The question addressed here is at which biaxial strain in the (001) plane the volume per atom of ZnCd4Te5 (Imm2) reaches 34.081 Å³, within 0.060 Å³, and it is answered by PBE calculations in GPAW. Calculations are available only at -3, -2, -1 and 0 %, so the answer can be given only in terms of these settings.

A first calculation at −3 % gives a value of 33.607 Å³. The value obtained so far is too low, and since stretching a crystal usually gives it more volume, the next run was placed at −2 %, which gave 33.904 Å³. From a straight line through the last two results, the target should be reached at about −1.4 %, and the run at the nearest available setting, −1 %, yields 34.189 Å³. The search ends without a setting that meets the tolerance. The target of 34.081 Å³ lies between the results at the neighbouring settings −2 % and −1 %, yet neither comes close enough, the nearer being −1 % with 34.189 Å³. A straight line between the two results would reach the target at about −1.4 %.

The table below summarises these runs, each listed in its place in the sequence of the work.

```
strain (%)	volume per atom (Å³)
-3	33.607
-2	33.904
-1	34.189
```